The target is an effective hole mass of 2.325 mₑ ± 0.006 mₑ for NaF (rock salt). The pressure is varied, and each setting is evaluated with PBEsol in GPAW 26.7.0. Only the settings 0, 1.5, 3 and 4.5 GPa can be used for the runs.

The search was started at 0 GPa, where a value of 2.341 mₑ was obtained. A value that was too high was obtained with the first run, which used an extreme setting. Settings on one side only are left to be tried. 1.5 GPa was run next and yielded 2.327 mₑ. With this result inside the tolerance, the search was concluded after two runs.